The search covers 8 crystals of three elements, and ends when a candidate with a Debye temperature of 460.8 K, within 9.0 K, is found. Each PBEsol+D3(BJ) calculation is done in GPAW.

The volume per atom of each candidate, known from earlier calculations, is listed below.

| candidate | volume per atom (Å³) |
|---|---|
| GaInSe2 (P4/mmm) | 21.5 |
| MgZnSe2 (P-6m2) | 22.3 |
| Sr4Te3S (Pm-3m) | 32.5 |
| Sr4TeS3 (Pm-3m) | 28.1 |
| MgZnO2 (P4/mmm) | 9.3 |
| Al2AsP (Pmn2_1) | 21.2 |
| Hg2SeS (P-4m2) | 26.5 |
| GaInN2 (P-4m2) | 13.3 |

Candidates are picked using a trend seen in earlier results for crystals of three elements, where a larger volume per atom mostly goes with a lower Debye temperature. Starting with Sr4Te3S, the result is 238.4 K. The result falls short of the target, so a crystal with a smaller volume per atom is needed. MgZnSe2, with 22.3 Å³, gives 225.7 K. MgZnSe2 goes against the expected trend, moving the result away from the target. Other factors besides the volume per atom must matter. As the result is too low, the search moves to a smaller volume per atom, choosing GaInN2 (13.3 Å³). This gives 460.2 K. With 460.2 K, GaInN2 meets the target of 460.8 K. This required three runs in all.